Choice of strain along [010] under uniaxial stress for a target volume per atom of NaLaZn2Ag2 (Cm)

Runs with PBEsol in GPAW determine at which strain along [010] under uniaxial stress the volume per atom of NaLaZn2Ag2 (Cm) comes to 21.191 Å³, within 0.010 Å³. The available settings are limited to -1.6, -0.8, 0, +0.8 and +1.6 %.

A first run at 0 % gives 21.282 Å³. Because stretching a crystal usually gives it more volume, a value that is too high points to the next setting, -0.8 %. It gives 21.230 Å³. By linear estimate from the last two runs, the target lies at about -1.40 %. The run at -1.6 %, the nearest setting available, gives 21.188 Å³. This satisfies the target within tolerance, and the search ends.

All runs so far, in chronological order:

```
strain (%),volume per atom (Å³)
0,21.282
-0.8,21.230
-1.6,21.188
```